## Setting the mean nearest-neighbour distance of W4Si3Ge5 (Imm2) through the pressure

At which pressure does the mean nearest-neighbour distance of W4Si3Ge5 (Imm2) come to 2.599 Å, within 0.002 Å? I answered this with calculations using PBEsol in the unnamed plane-wave code. Only 0, 5, 10 and 15 GPa can be used as settings.

The first run, at 0 GPa, gives 2.629 Å. The value so far is too high. Since pressure usually brings the atoms closer together, I moved to 10 GPa, which gave 2.599 Å. That is close enough to the target of 2.599 Å, and no further runs were needed.